### Setting the pressure of Os (Pm-3m) by variation of volume per atom

Using RPBE in the unnamed plane-wave code, runs on Os (Pm-3m) are made at several values of volume per atom until the pressure comes to 28 GPa, within 2 GPa. It should be recorded that runs were possible at 15.588, 16.265, 17.62, 18.298 and 18.976 Å³ and at no other settings.

Starting at 16.265 Å³, the calculation yielded 12 GPa. Since the value so far is too low and a smaller volume means a higher pressure, the search continued with 15.588 Å³. This run gave 27 GPa. The result agrees with the target of 28 GPa within the tolerance, so no further runs are needed. The search took two runs.